### Searching crystals that contain germanium for a target minimum direct gap

The task is to find which of 15 crystals that contain germanium has a minimum direct gap of 0.4 eV, within 0.1 eV. The minimum direct gap is computed with PBE in Quantum ESPRESSO, one candidate at a time. From earlier calculations, the mean nearest-neighbour distance of each candidate is already known:

| candidate | structure | mean nearest-neighbour distance (Å) |
|---|---|---|
| InGe2SbTe5 | Cm | 2.81 |
| HfGeO4 | I-4m2 | 1.95 |
| TiPtGe | half-Heusler | 2.59 |
| CaSiGe2S5 | Cm | 2.39 |
| Sc2GeTe4 | I-4m2 | 2.91 |
| GeC | zinc blende | 1.99 |
| ZrGe3O8 | Amm2 | 1.88 |
| GeO2 | R32 | 1.76 |
| Ge2SnN4 | R3m | 2.00 |
| Si2GeSnO8 | Pmmm | 1.84 |
| In2Cd3GeO8 | Cm | 2.06 |
| GeO2 | Pa-3 | 1.95 |
| Ag2GePbSe4 | I-4 | 2.56 |
| GeSnO4 | F-43m | 1.77 |
| RbNaGeF6 | P3m1 | 2.00 |

Among crystals that contain germanium, a larger mean nearest-neighbour distance has mostly gone with a smaller minimum direct gap in earlier results, and this guides which candidate to try next.

The first candidate is ZrGe3O8, and its minimum direct gap comes out at 2.1 eV. To bring the value down toward the target, we try a larger mean nearest-neighbour distance. CaSiGe2S5, at 2.39 Å, gives 1.2 eV. A straight line through the last two results suggests a mean nearest-neighbour distance near 2.84 Å. InGe2SbTe5, at 2.81 Å, is the nearest remaining candidate and yields 0.4 eV. This crystal falls within the tolerance of the target, so the search ends with it.